Among 13 crystals of space group P3m1, the aim is one with a mean nearest-neighbour distance of 2.05 Å, give or take 0.03 Å. The mean nearest-neighbour distance is calculated with rSCAN in VASP for one candidate after another. Already on hand for all candidates is the mean atomic mass, given below.

| candidate | mean atomic mass (u) |
|---|---|
| Hg3SeS2 | 124 |
| Sc3Al2BN6 | 24 |
| AlGaInSb3 | 96 |
| Cd3SeS2 | 80 |
| AlBSbAs | 59 |
| AlGaInAs3 | 73 |
| AlGaInP3 | 51 |
| InAlSb2 | 96 |
| Ga3InN4 | 48 |
| AlGaInN3 | 42 |
| LaAlO3 | 43 |
| Cd2TeS | 96 |
| GaAlN2 | 31 |

Previous results offer a hint for crystals of space group P3m1: where the mean atomic mass is higher, the mean nearest-neighbour distance is mostly larger too. To begin, Cd2TeS is calculated. Its mean nearest-neighbour distance is 2.62 Å. Too high, then. Next is LaAlO3, whose mean atomic mass of 43 u is lower, and it yields 2.03 Å. That matches the target of 2.05 Å, so this crystal is the one sought.